On the pressure required for a given volume per atom of BN (P6_3/mmc)

This section seeks the pressure that brings the volume per atom of BN (P6_3/mmc) to 8.353 Å³ within 0.060 Å³, using a series of GFN1-xTB calculations in tblite 0.8.0. The set of settings at which calculations were possible is limited to 0, 1, 2 and 4 GPa.

The starting point is 1 GPa, for which the calculation returns 8.629 Å³. Given that the present result is too high, and given that pressure lowers the volume per atom, the appropriate next setting is 4 GPa. It gives 7.936 Å³. A straight line through the last two results reaches the target at about 2.2 GPa. The nearest available setting is 2 GPa, which gives 8.322 Å³. With this result inside the tolerance, the search is complete after three runs.